Calculations with the unnamed code at the PBEsol level are used to find the share of Ca replaced by Cd at which CaF2 (fluorite) has a band gap of 4.68 eV ± 0.20 eV. Calculations are available only at 0, 25, 50, 75 and 100 %.

The first run, at 0 %, gives 7.25 eV. The search started at an end of the setting range. That run gave a value above the target, so the remaining candidates all lie on one side of it. 50 % is next and gives 4.14 eV. The target lies between the results at 0 % and 50 %. The next run, at 25 %, gives 5.03 eV. Between 25 % and 50 %, which are neighbours in the set of settings, the result crosses 4.68 eV without coming within the tolerance. Closest: 25 %, 5.03 eV. Estimated position of 4.68 eV by linear interpolation: about 35 %.

Each run is given below, in the sequence in which it was carried out.

```
share replaced (%)  band gap (eV)
0                            7.25
50                           4.14
25                           5.03
```